This section looks for the biaxial strain in the (010) plane that gives Al8AsP7 (Cm) a mean nearest-neighbour distance of 2.3284 Å, within 0.0020 Å. All runs use PBEsol in VASP 6.6.1. Calculations are available only at -1, 0, +1 and +2 %.

The starting point is 0 %. There the value is 2.3188 Å. A result that is too low calls for a change of setting. The change is chosen because stretching a crystal usually moves its atoms apart. +2 % is taken next. It yields 2.3383 Å.

The straight line through the last two points gives +1.0 %. The nearest possible setting is +1 %. There the value is 2.3289 Å. This value is close enough to the target. The search is complete.